The question addressed here is which of 11 crystals of three elements has a maximum zone-centre phonon frequency without LO shift of 302 cm⁻¹, within 10 cm⁻¹. The maximum zone-centre phonon frequency without LO shift is calculated for one candidate at a time with PET-OMat-S+D3(BJ) in UPET 0.3.1. The table below lists the mean nearest-neighbour distance of every candidate, taken from earlier calculations.

| candidate | structure | mean nearest-neighbour distance (Å) |
|---|---|---|
| MgCdCl4 | P2/m | 2.540 |
| Ga5InSe6 | Cm | 2.484 |
| Ga5InAs6 | P3m1 | 2.479 |
| Ga3InSe4 | Cm | 2.495 |
| Zr3Si3N8 | R-3m | 1.975 |
| SrTiO3 | cubic perovskite | 2.120 |
| TiSn2S6 | C2/m | 2.502 |
| Sn3Se5S | P3m1 | 2.706 |
| Hg5Te3Se2 | C2 | 2.727 |
| Hg7Se2S5 | R3m | 2.583 |
| Sr3AsCl3 | Pm-3m | 3.025 |

The choice of candidates rests on earlier findings for crystals of three elements, according to which their mean nearest-neighbour distances and maximum zone-centre phonon frequencies without LO shift mostly vary in opposite directions.

The first candidate is Hg7Se2S5, and its maximum zone-centre phonon frequency without LO shift comes out at 278 cm⁻¹. As the result is too low, MgCdCl4 is chosen next, its mean nearest-neighbour distance of 2.540 Å being smaller. It produces 300 cm⁻¹. The result matches the target of 302 cm⁻¹, so this crystal is the one sought, found after two runs.